### Setting the density of Zn2SeS (P3m1) through the strain along [11-20] under uniaxial stress

Calculations with PBE in GPAW are used to find at which strain along [11-20] under uniaxial stress the density of Zn2SeS (P3m1) comes to 4.588 g/cm³, within 0.006 g/cm³. The available settings are 0, +1.5, +3 and +4.5 %. No other settings can be run.

The first run, at 0 %, gives 4.607 g/cm³.

The last result is too high, and stretching a crystal usually lowers its density. The next setting is +1.5 %. It yields 4.578 g/cm³. 0 % and +1.5 % are neighbours, and the target of 4.588 g/cm³ falls between their results. Neither is within the tolerance. No setting meets the target. The nearest result is 4.578 g/cm³, from +1.5 %. Linear interpolation puts the target at about +1.0 %.